Finding the biaxial strain in the (100) plane that gives W3Mo2 (Fmmm) a chosen density

We want the biaxial strain in the (100) plane at which W3Mo2 (Fmmm) has a density of 15.8 g/cm³, give or take 0.1 g/cm³, and find it with PBEsol in VASP 6.6.1. The runs are restricted to -3.6, -2.4, -1.2 and 0 %. No other settings can be used.

We start at -3.6 %, which gives 16.5 g/cm³. As stretching a crystal usually lowers its density, and the result so far is too high, -2.4 % is tried next. It yields 16.3 g/cm³. A linear estimate from the last two runs gives about +0.6 %. The nearest setting we can use is 0 %, and it yields 15.8 g/cm³. The result lies within the tolerance, which ends the search after three runs.